Here the task is to pick, out of 9 crystals of two elements, one whose elastic constant C44 is 180.53 GPa, within 6.00 GPa. Each candidate is run separately with GAM in VASP 6.6.1.

The table below lists the volume per atom of each candidate, as known from earlier calculations.

```
candidate  structure  volume per atom (Å³)
ScP        rock salt                  18.5
CO2            I-42d                   7.7
SnO2           I-42d                  23.4
VIr           P4/mmm                  13.8
HfIr          P4/mmm                  17.5
GaP        rock salt                  17.1
TiP        rock salt                  14.6
PdSi2       fluorite                  15.5
GeO2           I-42d                  16.7
```

The choice is guided by a trend seen in earlier results for crystals of two elements: a larger volume per atom mostly goes with a lower elastic constant C44.

Starting with GaP, the result is 27.31 GPa. The value falls short, so the choice falls on CO2, which has a smaller volume per atom of 7.7 Å³. It gives 178.87 GPa. With that, the search is over, since this crystal meets the target within tolerance.